Calculations with MACE-MPA-0 in MACE are made for one candidate after another, to find which of 10 crystals that contain indium has a Young's modulus of 49.8 GPa within 3.0 GPa. For each candidate, previous calculations provide the volume per atom, as shown below.

| candidate | structure | volume per atom (Å³) |
|---|---|---|
| GaInB2N4 | P2/m | 11.69 |
| InB3Sb2P2 | Pm | 18.38 |
| In3O4 | Fd-3m | 14.90 |
| In2GeSnO7 | Cm | 14.33 |
| InAsO4 | Cmmm | 11.53 |
| Mg2AlInP2O10 | P2_1 | 13.70 |
| Ga3InB2P6 | C2 | 18.07 |
| AlInSe3 | R32 | 23.65 |
| SrLiIn3P4 | P-43m | 26.76 |
| GaIn4AsP4 | Imm2 | 26.05 |

For crystals that contain indium, previous results indicate that the Young's modulus is mostly lower where the volume per atom is larger. Candidates are chosen accordingly.

The search begins with GaInB2N4. Its Young's modulus is calculated as 126.0 GPa.

As the value is above the target, InB3Sb2P2 is tried next, having a larger volume per atom (18.38 Å³). It yields 65.8 GPa.

Since the result is too high, AlInSe3 is chosen next for its larger volume per atom of 23.65 Å³. The result is 50.7 GPa.

With the target at 49.8 GPa, this result is close enough, and the search concludes with this crystal.